Pressure and the mean nearest-neighbour distance of Rb2Se (antifluorite)

This section determines, by PBEsol calculations in Quantum ESPRESSO, the pressure for which the mean nearest-neighbour distance of Rb2Se (antifluorite) is 3.3227 Å, within 0.0060 Å. Runs are restricted to the settings 0, 0.5, 1 and 2 GPa.

At 0 GPa, the first run yields 3.4417 Å. At this stage the result was too high. It is known that pressure usually brings the atoms closer together. Accordingly, the search moved to 1 GPa, where the calculated value was 3.3768 Å. A straight line through the last two runs reaches the target at about 1.83 GPa. The nearest available setting, 2 GPa, gives 3.3256 Å. As this is within the tolerance of the target value, no further runs were made. The search required three runs.